Finding a crystal with a set band gap among crystals of space group P-3m1

Runs with HSE06 in VASP 6.6.1 are used to find a crystal with a band gap of 3.212 eV, within 0.100 eV. There are 11 crystals of space group P-3m1 to choose from, and they are calculated one at a time. Atomic positions and cells were relaxed beforehand with PBEsol. The mean atomic mass is known for all candidates. The table lists it.

```
candidate   mean atomic mass (u)
Pb3Te2Se                   159.3
Li2SnN2                     32.1
Cs2ScCuCl6                  58.7
HgPb2Te3                   166.3
LiSbTe2                     96.0
In2O3                       55.5
NaLi2H3                      6.6
Mg3P2                       27.0
LiGaSe2                     58.7
Sr2HfSnS6                   66.5
CaMg2Sb2                    66.4
```

The choice of candidates is guided by earlier results. For crystals of space group P-3m1, those with a higher mean atomic mass mostly have a smaller band gap. NaLi2H3 is calculated first. It gives 4.880 eV. The target is lower than this. A higher mean atomic mass is needed. Sr2HfSnS6, with 66.5 u, yields 1.476 eV. The last two results define a straight line. It reaches the target at a mean atomic mass of about 36.0 u. Li2SnN2 is nearest among those left, at 32.1 u, and it gives 3.191 eV. The target of 3.212 eV is reached within the tolerance. This crystal is the answer, found after three runs.